To find the biaxial strain in its plane at which Bi2S3 (single layer) has a mean nearest-neighbour distance of 2.796 Å within 0.002 Å, runs at several settings are calculated with PET-MAD-S 1.6 in UPET. Calculations are available only at -2, -1, 0, +1 and +2 %.

A first run at 0 % yields 2.781 Å. So far the value is too low. It is known that stretching a crystal usually moves its atoms apart, and this points to +2 % as the next setting. The calculation there gives 2.797 Å. The result is within the tolerance, and with that the search is complete after two runs.